The aim is to find the share of Ga replaced by Al at which the volume per atom of Ga2AsP (P3m1) reaches 22.2 Å³, within 0.1 Å³. Calculations with GFN1-xTB in tblite 0.8.0 are used to answer this. At settings other than 0, 33.3, 50, 83.3 and 100 %, no runs could be done.

At 33.3 %, the first calculation gives 22.5 Å³. This is too high, and one run does not show which way to go, so a second run is made at 0 %. It gives 23.2 Å³. A linear estimate from the last two runs puts the target at about 48 %, so the next run is at 50 %, the nearest setting available. It gives 22.2 Å³. The result lies close enough to 22.2 Å³ to count as a match, and the search stopped here.